This report covers a search among 10 crystals that contain strontium for an elastic constant C11 of 127.3 GPa within 5.0 GPa. Each candidate is calculated separately with PET-MAD-S 1.6 in UPET.

The volume per atom of each candidate is known from earlier calculations and is listed below.

```
candidate                  volume per atom (Å³)
BaSrMg4P4 (P-3m1)                          24.2
SrSn2 (P4_332)                             34.6
SrIn2 (P6/mmm)                             31.6
Sr2Ag2SbAs (P-6m2)                         26.8
Sr2HgPt (R3m)                              36.4
SrHfBiSb (R3m)                             31.0
SrMoO3 (cubic perovskite)                  12.5
Sr3Mo2O9 (R-3c)                            13.2
SrSn2 (P6/mmm)                             32.7
SrAgSeBr (P4/nmm)                          26.2
```

Among crystals that contain strontium, a larger volume per atom has mostly gone with a lower elastic constant C11 in earlier results, and the search uses this to choose the next candidate. SrSn2 (P4_332) is calculated first and gives 45.3 GPa. This is too low, so a crystal with a smaller volume per atom is next: BaSrMg4P4, with 24.2 Å³. It gives 106.1 GPa. Since the result is below target, Sr3Mo2O9 is chosen for its smaller volume per atom of 13.2 Å³. It gives 169.7 GPa. Result of three runs: the target of 127.3 GPa was not reached. According to the data collected and the rule used to choose candidates, the wanted crystal should have its volume per atom between 13.2 Å³ and 24.2 Å³. No untried candidate lies in that interval. The nearest value was 106.1 GPa, for BaSrMg4P4.